Which of 13 point defects in crystals that contain sulfur has a change in volume per atom of −2.288 %, within 0.200 %? The change in volume per atom is calculated with PET-OMat-S in UPET, one candidate at a time. Distance to the site's neighbours for each candidate, from earlier calculations:

| candidate | crystal structure | defect | mean distance to neighbours (Å) |
|---|---|---|---|
| Zn5SeS4 | R3m | In-doped, cell of 40 atoms | 2.557 |
| Mg4TeS3 | P3m1 | 16.7% Cl | 2.740 |
| ZnCu2SiS4 | Pmn2_1 | Cd-doped, cell of 32 atoms | 2.548 |
| FeTeS | Pmn2_1 | 25% Bi | 2.609 |
| Mg2Zn3S5 | R3m | 6.67% Br | 2.752 |
| AlGaCu2S4 | I-42m | 10% Zn | 2.349 |
| ZnCu2GeS4 | Pmn2_1 | P-doped, cell of 32 atoms | 2.265 |
| Mg2Cd2SeS3 | Cmmm | I-doped, −1% biaxial strain in the (010) plane, cell of 32 atoms | 2.943 |
| ZnCdHgS3 | P3m1 | 16.7% Ag | 2.524 |
| CrCuS2 | R3m | Sn-doped, cell of 28 atoms | 2.667 |
| SiGeS4 | I-4 | B-doped, cell of 30 atoms | 1.929 |
| Cd2SeS | P3m1 | 5.56% Ag | 2.630 |
| CdAg2SiS4 | Pmn2_1 | Sb-doped, cell of 32 atoms | 2.505 |

Earlier results for point defects in crystals that contain sulfur show that those with a larger distance to the site's neighbours mostly have a larger change in volume per atom. Used this to choose the next candidate. First candidate: AlGaCu2S4 with 10% Zn, change in volume per atom 0.801 %. That is above the target. Moved to a smaller distance to the site's neighbours with B-doped SiGeS4, at 1.929 Å. Result: −2.196 %. This crystal meets the target of −2.288 %. Search ended after two runs.